Using LDA in GPAW 26.7.0, we calculate the band gap of 12 crystals of space group Imm2 that contain phosphorus one by one until a value of 0.43 eV, within 0.05 eV, is found. The atomic positions and cell shapes had already been relaxed with PBE before the present calculations. The mean atomic mass of each candidate is already known and is listed in the table below.

```
candidate,mean atomic mass (u)
AlGaInP3,50.74
Nb2AsP,72.93
Ga3SbPN,62.65
GaIn2P3,65.38
AlGa4P5,46.07
Al5P4N,27.28
Ga2In3As2P3,72.67
Al2Ga2InP5,46.31
Ga3As2P,65.00
Ta2AsP,116.95
Al2Ga3As3P2,54.98
GaIn2As2P,80.03
```

To guide the choice, we rely on earlier results for crystals of space group Imm2 that contain phosphorus: in these, a higher mean atomic mass is mostly found together with a smaller band gap. We begin with Nb2AsP, whose band gap comes out at 0.00 eV. The result lies below the target, and we therefore turn to a crystal with a lower mean atomic mass: Al2Ga3As3P2, whose mean atomic mass is 54.98 u. It gives 1.06 eV. The linear estimate from the last two results is a mean atomic mass of about 65.65 u. Among the remaining crystals, GaIn2P3, with 65.38 u, is nearest, and its value is 0.46 eV. Since the result falls within the tolerance, the search ends with this crystal.